The biaxial strain in the (0001) plane at which the minimum direct gap of In2O3 (R-3c) reaches 0.958 eV, within 0.010 eV, is sought here by calculations with PBE in FLEUR. The settings considered here are restricted to 0, +1.2, +2.4 and +3.6 %.

The first run, at 0 %, yields 1.031 eV. Since the result at the outermost setting already exceeded the target, only settings on one side were left. The calculation was then repeated with +1.2 %, which gave 0.964 eV. With this value, the target of 0.958 eV is met within the tolerance, so the search was ended after two runs.